At what biaxial strain in the (001) plane does the volume per atom of WSi2 (I4/mmm) reach 13.197 Å³, within 0.050 Å³? This is determined by calculations with PBE in CP2K. The runs are restricted to the settings -3.6, -2.4, -1.2 and 0 %. Intermediate values cannot be computed.

A first run is made at 0 %. It gives 13.623 Å³. It is known that stretching a crystal usually gives it more volume. With the current value too high, this points to -1.2 % as the next setting, which gives 13.359 Å³. The last two runs, joined by a straight line, point to about -1.9 %. At -2.4 %, the nearest setting available, the result is 13.104 Å³. Since -2.4 % and -1.2 % are neighbours among the available settings and bracket the target of 13.197 Å³ without either meeting the tolerance, no suitable setting exists. The better of the pair is -2.4 %, which gives 13.104 Å³. A linear fit between the two results puts the crossing at about -2.0 %.

All runs described above are listed below in the order in which they were made.

\begin{tabular}{lr}
\hline
strain (\%) & volume per atom (Å³) \\
\hline
0 & 13.623 \\
-1.2 & 13.359 \\
-2.4 & 13.104 \\
\hline
\end{tabular}